The task was to determine the share of Hg replaced by Cd that brings the lattice parameter b of Zn5Hg3S8 (Pm) to 3.9613 Å within 0.0010 Å. I used Stillinger-Weber in LAMMPS 22 Jul 2025 for this. Please keep in mind that the runs are restricted to 0, 33.3, 66.7 and 100 %.

The starting point was 33.3 %, where the result was 3.9634 Å.
Since the value was too high and the direction was not yet known, I made a second run at 66.7 %, obtaining 3.9646 Å.
The direction was wrong. A run on the other side, at 0 %, gave 3.9585 Å.
The target of 3.9613 Å falls between the results for the neighbouring settings 0 % and 33.3 %. Since neither result is within the tolerance, no setting qualifies. The best available is 33.3 %, with 3.9634 Å, and a linear estimate between the two results gives about 19 %.

The runs described above are listed below in the order in which they were made.

| share replaced (%) | b (Å) |
|---|---|
| 33.3 | 3.9634 |
| 66.7 | 3.9646 |
| 0 | 3.9585 |